This section determines the pressure that gives ZrHf2O6 (P-3m1) a mean nearest-neighbour distance of 2.1695 Å, within 0.0010 Å, from PBEsol calculations in VASP. The available settings are limited to 0, 2.5, 5 and 10 GPa.

At 0 GPa, the first calculation yields 2.1720 Å. We know that pressure usually brings the atoms closer together. As the present value is too high, the search continues with 5 GPa and obtains 2.1595 Å. Since the results at 0 GPa and 5 GPa bracket the target, we calculate at 2.5 GPa in between and obtain 2.1656 Å. The target of 2.1695 Å falls between the results of the adjacent settings 0 GPa and 2.5 GPa. Both miss the tolerance, so the search finds no suitable setting. The best of the two is 0 GPa, which gives 2.1720 Å, and a straight line between the results meets the target at about 1.0 GPa.